At which strain along [010] under uniaxial stress does the uniaxial stress of Al2Ru (Fddd) reach −2.38 GPa, within 0.50 GPa? Calculations with HISS in the unnamed code answer this. The available settings are limited to -1.5, -0.75, +0.75 and +1.5 %.

Starting at +1.5 % gives a value of 4.86 GPa.

So far the value was too high. The next setting, +0.75 %, lies on the side indicated by the fact that more stretching needs more tensile stress. Its result was 2.51 GPa.

A linear estimate points to roughly −0.81 %, so the next run is at the nearest setting, −0.75 %. It gives −2.68 GPa.

The target of −2.38 GPa is met within the tolerance, and the search is complete.